To find a crystal among 14 films with (001) faces whose electron affinity is 2.40 eV, within 0.10 eV, we run LAK calculations in VASP 6.6.1 for one candidate at a time. These calculations start from structures previously relaxed with PBE. For each candidate the band gap is already known from earlier calculations. These values are collected below.

```
candidate        crystal structure                     film  band gap (eV)
Sc2AlN3(001)                  Immm                    9.2 Å            1.2
KBr(001)                 rock salt                   13.4 Å            4.6
CdSnO3(001)                   Pnma                    5.6 Å            1.3
CaBr2(001)                       –  11 Å, Ca at the surface            4.7
Sc3In2N5(001)                    –  11 Å, In at the surface            0.9
Sc3Al2N5(001)                    –  11 Å, Al at the surface            0.9
Ge(001)                    diamond         17.3 Å, H-capped            1.1
LuScO3(001)                   C2/m                    5.9 Å            4.0
ScN(001)                 rock salt                   15.8 Å            0.5
GeO2(001)                 P4_12_12                    5.5 Å            2.6
Ca3Pb2Br10(001)                  –  11 Å, Pb at the surface            3.4
TlCl(001)                rock salt                   16.3 Å            3.1
ZnSn2O5(001)                  Cmcm                   10.4 Å            1.2
SiO2(001)                 P4_12_12                    8.9 Å            4.0
```

For films with (001) faces, a larger band gap mostly goes with a smaller electron affinity, as earlier results show. We use this to choose among the candidates.

Starting with GeO2(001), we obtain 5.90 eV.

This is too high, so we turn to a crystal with a larger band gap: KBr(001), with 4.6 eV. It gives 1.39 eV.

That falls short, so a crystal with a smaller band gap is next. For Ca3Pb2Br10(001), with a band gap of 3.4 eV, we find 3.03 eV.

The result is too high. Following the rule of thumb, we pick LuScO3(001), which has a larger band gap of 4.0 eV, and obtain 2.35 eV.

It matches the target of 2.40 eV, and the search stops with this crystal.